## Crystals that contain arsenic with a prescribed transverse speed of sound

Among 12 crystals that contain arsenic, one with a transverse speed of sound of 1.92 km/s, within 0.06 km/s, is sought. Candidates are calculated one at a time with SevenNet-0 in SevenNet 0.13.0.

For all candidates, the mean atomic mass is known in advance:

| candidate | structure | mean atomic mass (u) |
|---|---|---|
| In6Sb2AsP3 | P31m | 91.69 |
| ZnGeAs2 | P-4m2 | 71.96 |
| MnCoAs4 | P2/m | 68.93 |
| Ga2AsP | R3m | 61.34 |
| NiAs2O6 | P-31m | 33.84 |
| In4As3P | Amm2 | 89.38 |
| Al3SbAs2 | I-4m2 | 58.76 |
| SiSbAsO7 | P6_3 | 33.68 |
| Li3AsO4 | I4/mmm | 19.97 |
| Al6SbAs4P | Cm | 51.19 |
| Al3SbAs2 | P3m1 | 58.76 |
| GaInAs2 | I-42d | 83.60 |

In crystals that contain arsenic, as earlier results show, the transverse speed of sound mostly falls as the mean atomic mass rises, being lower where the mean atomic mass is higher, and the choice follows this.

The search starts with NiAs2O6, which gives 3.45 km/s. Since the result lies above the target, the next candidate should have a higher mean atomic mass. The choice is GaInAs2 (83.60 u), giving 1.99 km/s. Drawn through the last two results, a straight line meets the target at a mean atomic mass of about 85.99 u. Nearest among those left is In4As3P, at 89.38 u. It yields 1.91 km/s. The result meets the target of 1.92 km/s within the tolerance, so this is the crystal sought.